The task is to find, among 8 crystals of two elements, one with a volume per atom of 23.1 Å³, to within 0.7 Å³. Each candidate is calculated separately with r2SCAN+D3(BJ) in VASP 6.6.1. The mean atomic mass of each candidate is already known and is listed in the table below.

\begin{tabular}{lrr}
\hline
candidate & structure & mean atomic mass (u) \\
\hline
TiSe2 & R3m & 68.60 \\
InSe & P-6m2 & 96.90 \\
PI3 & R-3 & 102.92 \\
WSe3 & P6/mmm & 105.19 \\
AsS & wurtzite & 53.49 \\
InI3 & P2\_1/c & 123.88 \\
La5Si3 & I4/mcm & 97.35 \\
GaSe & R3m & 74.35 \\
\hline
\end{tabular}

Within crystals of two elements, the volume per atom has mostly been larger where the mean atomic mass is higher, according to earlier results. This rule, limited to crystals of two elements, steers the choice of candidates.

First calculated is La5Si3, and the result is 27.5 Å³. The value is too high. A lower mean atomic mass should help, so GaSe (74.35 u) is next. Its result is 24.5 Å³. A linear estimate from the last two results places the target near a mean atomic mass of 63.62 u. The closest remaining candidate is TiSe2, at 68.60 u. It gives 22.0 Å³. The search stops here without a result. Applied to the results so far, the rule used in this search narrows the mean atomic mass of the wanted crystal to the interval from 68.60 u to 74.35 u. No untried candidate lies in that interval. The closest computed value is 22.0 Å³, which is that of TiSe2.